The aim is to find the biaxial strain in the (0001) plane at which the volume per atom of Fe3Co3Si2 (R3m) reaches 10.240 Å³, within 0.030 Å³. This is determined from PBEsol calculations in VASP. Results can be obtained for -4.5, -3, -1.5 and 0 %, and for no setting in between or beyond.

A first run at 0 % yields 10.646 Å³. The value so far is too high. Since stretching a crystal usually gives it more volume, the next setting is -1.5 %, which gives 10.431 Å³. From a straight line through the two latest points, the target lies at about -2.8 %. At -3 %, the nearest setting, the result is 10.233 Å³. This meets the target within the tolerance. The search ends after three runs.

The following table gives every run described above, in chronological order.

| strain (%) | volume per atom (Å³) |
|---|---|
| 0 | 10.646 |
| -1.5 | 10.431 |
| -3 | 10.233 |